To find which of 13 crystals of three elements reaches a density of 5.463 g/cm³ within 0.100 g/cm³, candidates are calculated in turn with PBEsol+U in SIESTA. The following table lists the candidates together with their known mean atomic mass.

```
candidate	mean atomic mass (u)
ZrTiO4 (Pmma)	34
Li6HgO4 (P4_2/nmc)	28
MgMoO4 (Cmcm)	31
SrZrO3 (I4/mcm)	45
CaTiO3 (cubic perovskite)	27
TiWO5 (I4mm)	45
Si3SnO8 (R3m)	28
LaCuO2 (R-3m)	59
HfSiO4 (P2_1/c)	45
Li6ZnO4 (P4_2/nmc)	16
SnSiO4 (Cmmm)	35
V2MoO8 (Cmm2)	30
Rb3VO8 (I-42m)	36
```

The search is guided by a trend seen in earlier results for crystals of three elements, where a higher mean atomic mass mostly comes with a higher density.

Starting with CaTiO3, we obtain 3.881 g/cm³. To raise the value toward the target, we move to a higher mean atomic mass with Rb3VO8, whose mean atomic mass is 36 u. Its result is 3.841 g/cm³. The result for Rb3VO8 went in the opposite direction to what the rule of thumb suggests, so the mean atomic mass is not the whole story. We go on with the search. As the result falls short of the target, we turn to a crystal with a higher mean atomic mass, namely SrZrO3 (45 u), which yields 5.471 g/cm³. Its result matches the target of 5.463 g/cm³ within the tolerance, so the search stops after three runs with this crystal.